Calculations with r2SCAN in the unnamed code are used to track down the shear strain between [001] and [010] at which the minimum direct gap of Ga2In4As3P3 (Cm) comes to 0.576 eV, allowing a margin of 0.005 eV. Because runs can only be performed at 0, +1.8, +3.6 and +5.4 %, the question comes down to choosing among these settings.

The search begins at 0 %, where the result is 0.634 eV. The search began at the edge of the range, where the result turned out too high. That narrowed the options to settings on one side only, and the following run, with +1.8 %, gives 0.615 eV. On a linear estimate, the target lies at about +5.5 %. The nearest setting that can be used is +5.4 %, and it gives 0.536 eV. Fitting a straight line to the last two points puts the target near +3.6 %. At +3.6 %, the nearest setting available, the result is 0.579 eV. This is within the tolerance of the target value, so no further runs are needed.